We look for the biaxial strain in the (111) plane at which TiNbCo4 (F-43m) has a net spin moment per atom of 0.150 μB. A deviation of up to 0.009 μB is accepted. Each run is a PBEsol calculation with VASP 6.6.1. Runs are only possible at 0, +1.2, +2.4 and +3.6 %.

At 0 %, the first calculation gives 0.098 μB. Run one sat at the edge of the available settings. The value it gave was too low. So the search can only move one way from here. Next up is +2.4 %, which gives 0.208 μB. A straight line through the last two points hits the target near +1.1 %. Running at +1.2 %, the closest setting, gives 0.146 μB. The result falls within the tolerance. The search is done, with three runs in total.